Goal: find the biaxial strain in the (001) plane at which IrTe2 (C2/m) has a density of 10.42 g/cm³, within 0.01 g/cm³. We use PBEsol calculations in VASP. The data set covers -1, 0, +1 and +2 % and no other settings.

We start at 0 %. This gives 10.50 g/cm³. Because stretching a crystal usually lowers its density, a value that is too high calls for a move to +2 %. The run with +2 % gives 10.33 g/cm³.

The last two runs give a linear estimate of about +0.9 %. The next run is at +1 %, the nearest available setting. It gives 10.42 g/cm³. This is within the tolerance. The search ends here.